This section describes a search for the strain along [001] under uniaxial stress at which the calculated volume per atom of Al3AsP2 (Imm2) equals 21.54 Å³ within 0.01 Å³. All runs used PET-OMat-S as implemented in UPET 0.3.1. Runs are available at -2.25, -1.5, -0.75 and 0 % and at no other settings.

Starting at 0 %, we obtain 21.71 Å³.

The value obtained so far is too high. Since stretching a crystal usually gives it more volume, the next run was made at −1.5 %, which gives 21.60 Å³.

The last two values, joined by a straight line, point to about −2.32 %. Since −2.25 % is the closest available setting, it was used next and gives 21.54 Å³.

With the target of 21.54 Å³ now matched within the tolerance, the search ends after three runs.